To establish the biaxial strain in the (001) plane that gives Ca2Ti2MnO8 (C2/m) a minimum optical phonon frequency of 69.4 cm⁻¹ (tolerance 3.0 cm⁻¹), a series of PET-OMat-S calculations was performed with UPET 0.3.1. Runs are available at -1, 0, +1 and +2 % and at no other settings.

The search started at 0 %, where the value obtained was 87.3 cm⁻¹.

The result lies above the target. To establish the trend, a second point was calculated at +1 %, giving 70.2 cm⁻¹. The result is within the tolerance, and no further runs were needed. In total the search took two runs.